I want to find which of 9 crystals that contain germanium has a maximum zone-centre phonon frequency without LO shift of 342.48 cm⁻¹, within 6.00 cm⁻¹. I calculate the maximum zone-centre phonon frequency without LO shift for one candidate at a time with MACE-MPA-0 in MACE.

Listing the volume per atom of each candidate, taken from calculations done before:

| candidate | structure | volume per atom (Å³) |
|---|---|---|
| Co2NiPdGe4 | Pm | 14.072 |
| V4GeSn3 | Cm | 19.457 |
| Ge5Sn4Pb | R3m | 29.858 |
| Zn6GeO7 | C2/m | 10.670 |
| Ge4SnSe5 | R-3m | 23.584 |
| Zr4Ni4Si3Ge | Pm | 15.338 |
| Co3NiSi3Ge | R3 | 11.227 |
| HfNbSi2Ge2 | C2 | 16.159 |
| Ru5Si3Ge2 | P2/m | 13.105 |

For crystals that contain germanium, earlier results suggest that when the volume per atom is larger, the maximum zone-centre phonon frequency without LO shift is mostly lower. That guides my next pick. First run: Co3NiSi3Ge, with a maximum zone-centre phonon frequency without LO shift of 386.36 cm⁻¹. The result is above the target, so I picked Co2NiPdGe4, with a larger volume per atom of 14.072 Å³. Result: 254.49 cm⁻¹. A straight line through the last two results puts the target at a volume per atom of about 12.174 Å³. Among those left, Ru5Si3Ge2 comes nearest (13.105 Å³), and it gives 342.29 cm⁻¹. Close enough to 342.48 cm⁻¹. This is the one.